# What strain along [0001] under uniaxial stress gives B3SbAs2 (P3m1) the density we are after

At what strain along [0001] under uniaxial stress does the density of B3SbAs2 (P3m1) reach 5.583 g/cm³, to within 0.005 g/cm³? Calculations with PBEsol in VASP 6.6.1 answer the question. The choice is limited, as the calculations can be carried out only at -2.4, -1.6, -0.8 and 0 %.

We begin at −0.8 %, which yields 5.619 g/cm³. Because stretching a crystal usually lowers its density, a value that is too high points towards 0 %. Running that setting yields 5.585 g/cm³. That is within the tolerance, so the search stops here.